## Biaxial strain in the (001) plane and the volume per atom of WMoO6 (P4cc)

Calculations with PBEsol in VASP are used to identify the biaxial strain in the (001) plane that brings the volume per atom of WMoO6 (P4cc) to 13.48 Å³, within 0.02 Å³. Results can be obtained at -2.25, -1.5, -0.75 and 0 %, and at no other settings.

The search begins at -2.25 %, where the result is 12.99 Å³. It is known that stretching a crystal usually gives it more volume. As the value at this stage is too low, the search proceeds to -0.75 %, which gives 13.30 Å³.

Drawing a straight line through the two most recent runs gives an estimate of about +0.12 %. Of the available settings, 0 % lies nearest, and the run there gives 13.47 Å³. This value lies within the tolerance, and the search concludes.